## Tuning the in-plane stress of Se (P3_121) by adjusting the biaxial strain in the (0001) plane

Our target is an in-plane stress of 0.540 GPa for Se (P3_121), within 0.070 GPa, and the setting to vary is the biaxial strain in the (0001) plane. Each run is a PBE+D3(BJ) calculation in the unnamed code. The choice is limited, as the calculations can be carried out only at -3, -1.5, +1.5 and +3 %.

At -3 %, the starting point, the result is -1.123 GPa.

So far the value is too low. Since more stretching needs more tensile stress, the next setting to try is -1.5 %, which gives -0.504 GPa.

A straight line through the last two runs reaches the target at about +1.0 %. The nearest available setting is +1.5 %, which gives 0.408 GPa.

We are heading the right way but have not gone far enough, so +3 % comes next. It gives 0.740 GPa.

Neither +1.5 % nor +3 % will do, although the target of 0.540 GPa sits between their results. These are neighbouring settings, so nothing in between is available. The best that can be offered is +1.5 %, at 0.408 GPa, while a linear estimate places the ideal setting near +2.1 %.